Out of 13 films with (110) faces that contain chlorine, the goal is one with an ionisation energy of 6.470 eV, within 0.090 eV. Candidates are calculated one after another with PBEsol in VASP 6.6.1. Here are the band gaps of the candidates, taken from calculations done before:

| candidate | crystal structure | film | band gap (eV) |
|---|---|---|---|
| K2PtCl6(110) | Fm-3m | 13.7 Å | 1.736 |
| CuCl(110) | zinc blende | 16.9 Å | 1.378 |
| CsTlICl(110) | P4mm | 10.2 Å | 2.737 |
| RbK2Cl3(110) | I4/mmm | 6.3 Å | 4.892 |
| NaLiCl2(110) | P4/mmm | 5.4 Å | 5.402 |
| Li3ICl2(110) | I4/mmm | 8.2 Å | 4.899 |
| Rb4HCl3(110) | P4/mmm | 9.7 Å | 2.928 |
| CsRbCl2(110) | P4/mmm | 6.7 Å | 4.606 |
| RbKCl2(110) | – | 9 Å, Rb at the surface | 4.402 |
| Cu5Cl3F2(110) | – | 9 Å, F at the surface | 0.683 |
| Cu5I2Cl3(110) | – | 9 Å, I at the surface | 0.814 |
| KNaCl2(110) | – | 9 Å, Na at the surface | 4.127 |
| PbCl2(110) | fluorite | 7.3 Å | 3.023 |

Among films with (110) faces that contain chlorine, a larger band gap has mostly gone together with a higher ionisation energy in earlier results, and we can use that to pick candidates.

The first candidate is RbK2Cl3(110), and its ionisation energy comes out at 6.131 eV. The result is below the target, so I moved to a crystal with a larger band gap, namely NaLiCl2(110) (5.402 eV). That gives 6.941 eV. A linear estimate from the last two results suggests a band gap of about 5.105 eV. Among those left, Li3ICl2(110) is closest with 4.899 eV. Its result is 6.448 eV. So this crystal is the one, found after three runs.